The biaxial strain in the (0001) plane that gives MoN (P6_3/mmc) a chosen density

Calculations with PET-OMAD-S, run in UPET 0.3.1, were used to find the biaxial strain in the (0001) plane that brings the density of MoN (P6_3/mmc) to 9.54 g/cm³, allowing a deviation of 0.02 g/cm³. For this question the available runs cover -2, -1, 0, +1 and +2 % only.

At 0 %, the starting point, the calculation yields 9.30 g/cm³. So far the result is too low. It is known that stretching a crystal usually lowers its density, so -2 % is the natural next step, and it gives 9.55 g/cm³. This result lies within the tolerance, and the search ends. Exactly 9.54 g/cm³ would correspond, by interpolation between the runs, to about -1.92 %.